# Search among crystals that contain magnesium for a target volume per atom

Which of 11 crystals that contain magnesium has a volume per atom of 28.0 Å³, within 0.7 Å³? Candidates were calculated one at a time with r2SCAN in VASP.

The candidates, with their mean atomic mass as already known:

```
candidate    structure  mean atomic mass (u)
MgZn5O6           P3m1                  37.3
Mg2Cu2SnSb       P-4m2                  69.4
Mg4TiSnO8        F-43m                  28.0
MgCd6Te6Se          Cm                 110.2
MgS          rock salt                  28.2
MgSe2             R-3m                  60.7
MgZr2ZnO6           Cm                  36.8
Cs3Mg3BrCl8         Cm                  55.7
Mg4SiGe         P4/nmm                  33.0
MgCd7Se8          P3m1                  90.2
MgB2C2           P-3m1                  14.0
```

The choice was guided by earlier results for crystals that contain magnesium, in which a higher mean atomic mass mostly went with a larger volume per atom. The calculation for MgZr2ZnO6, taken first, gave 11.0 Å³. This was too low, so a crystal with a higher mean atomic mass came next: MgCd7Se8, whose mean atomic mass was 90.2 u. It gave 28.6 Å³. Its result matched 28.0 Å³ within the tolerance, which made it the crystal looked for.